# Which value of the biaxial strain in the (0001) plane brings SiC (P6_3mc) to the wanted effective hole mass

I wanted to find the biaxial strain in the (0001) plane at which SiC (P6_3mc) has an effective hole mass of 0.61 mₑ (tolerance 0.01 mₑ), so I ran Quantum ESPRESSO 7.5 with PBE+D2 at several settings. The structures themselves come from an earlier relaxation with PBE. Of all the settings, only -3, -2, -1 and 0 % are open to me for runs.

Starting at −1 %, I got a value of 0.72 mₑ. That is too high, and from one run I couldn't tell which way to go, so I tried 0 % next. It gave 0.61 mₑ. This is close enough to 0.61 mₑ, and the search ended with that run.